Using PBEsol in Quantum ESPRESSO 7.5, the net spin moment per atom of 8 crystals of space group P6/mmm that contain cobalt is calculated one at a time until one comes to 0.24 μB, within 0.04 μB.

Here is the mean nearest-neighbour distance of each candidate, as known from earlier calculations:

| candidate | mean nearest-neighbour distance (Å) |
|---|---|
| CoSb | 2.559 |
| CaCd9Co2 | 2.773 |
| CdCo | 2.578 |
| ScCo5 | 2.418 |
| LaCo5 | 2.499 |
| CaCo2Pb9 | 2.940 |
| YCo5 | 2.461 |
| CaLi9Co2 | 2.629 |

What helps here is that, for crystals of space group P6/mmm that contain cobalt, earlier results show a larger mean nearest-neighbour distance mostly going with a smaller net spin moment per atom. I picked candidates on that basis. The first candidate was LaCo5, with a net spin moment per atom of 1.15 μB. The result lies above the target. The next candidate was CaCd9Co2, with a larger mean nearest-neighbour distance of 2.773 Å, and it gave 0.21 μB. Since that is close enough to 0.24 μB, this crystal is the one the search was meant to find, and the search ends after two runs.